# Screening crystals that contain iodine by minimum direct gap

Calculations with G0W0@PBE in ABINIT are used to find which of 12 crystals that contain iodine reaches a minimum direct gap of 2.254 eV, within 0.200 eV. We go through the candidates one by one. The atomic positions and cell shapes had already been relaxed with PBE. The present calculations start from those structures. The table below gives the mean atomic mass of each candidate, which is known in advance.

```
candidate         structure  mean atomic mass (u)
CsKI2                 P-3m1                106.45
CsPbI3     cubic perovskite                144.16
CaHI               P6_3/mmc                 56.00
RbKIBr               P4/mmm                 82.84
RbGeI3     cubic perovskite                107.76
Rb2IBr               P4/mmm                 94.44
Na3I2Br               P-3m1                 67.11
CsSnI2Cl               Pmmm                108.17
AgI               rock salt                117.39
KI                NiAs type                 83.00
CsSnI2Cl             P4/mmm                108.17
RbSnIBr2             P4/mmm                 98.18
```

Among crystals that contain iodine, a higher mean atomic mass has mostly gone with a smaller minimum direct gap in earlier results. This helps us decide which candidate to try. First in line is RbKIBr. The calculated minimum direct gap is 6.234 eV. We are above the target, so the next crystal should have a higher mean atomic mass. AgI fits, with 117.39 u, and gives 3.261 eV. The value is above the target. We therefore choose CsPbI3, which has a higher mean atomic mass of 144.16 u, and obtain 2.167 eV. That is close enough to 2.254 eV, and the search ends with this crystal.